**Finding the biaxial strain in the (0001) plane that gives NbMoN2 (P-6m2) a chosen mean nearest-neighbour distance**

Which biaxial strain in the (0001) plane gives NbMoN2 (P-6m2) a mean nearest-neighbour distance of 2.2300 Å? We accept any result within 0.0004 Å. To find out, we run SevenNet-0 calculations in SevenNet 0.13.0. Only the following settings can be chosen for a run: -2, -1, 0, +1 and +2 %.

Let us start with 0 %. The result is 2.2278 Å. The current value is too low. Here the physics helps, since stretching a crystal usually moves its atoms apart. The next setting is therefore +2 %. It gives 2.2314 Å. The last two runs define a straight line. That line hits the target near +1.2 %. We run at +1 %, the nearest setting, and obtain 2.2303 Å. That is what we wanted. The target of 2.2300 Å is reached within the tolerance, and the search ends after three runs.